Finding the share of Te replaced by Se at which SnTe (rock salt) reaches a wanted density

Here I determine the share of Te replaced by Se at which SnTe (rock salt) reaches a density of 6.60 g/cm³, within 0.02 g/cm³, by calculation with PET-OMAD-S in UPET. Runs are only possible at 0, 25, 50, 75 and 100 %.

At 100 % I obtain 6.24 g/cm³.

Starting from the extreme setting gave a value that is too low, so I move inward to 50 %. The result is 6.39 g/cm³.

Since the last step helped but did not reach the target, I go further, to 25 %. The result is 6.49 g/cm³.

The result improved but is not there yet, so I continue in the same direction to 0 %, finding 6.60 g/cm³.

With this I have met the target of 6.60 g/cm³ after four runs.